We want to find the biaxial strain in its plane at which Mo2SeS3 (single layer) has an effective electron mass of 0.416 mₑ, give or take 0.004 mₑ. To get there we run GLLB-SC calculations in GPAW. The crystal structures were relaxed beforehand with PBE, and these calculations start from those structures. The list of possible settings is short: -0.8, 0, +0.8 and +1.6 %. Nothing outside that list can be run.

A first run at 0 % gives 0.457 mₑ. The result is too high, and we need a second point to know which way to move. At +0.8 % we get 0.434 mₑ. A straight line through the two most recent points crosses the target at about +1.43 %. Running at the nearest setting, +1.6 %, gives 0.415 mₑ. This result is close enough to the target of 0.416 mₑ, which ends the search.

The table below lists every run from this section, in the order we ran them.

\begin{tabular}{lr}
\hline
strain (\%) & electron mass (mₑ) \\
\hline
0 & 0.457 \\
0.8 & 0.434 \\
1.6 & 0.415 \\
\hline
\end{tabular}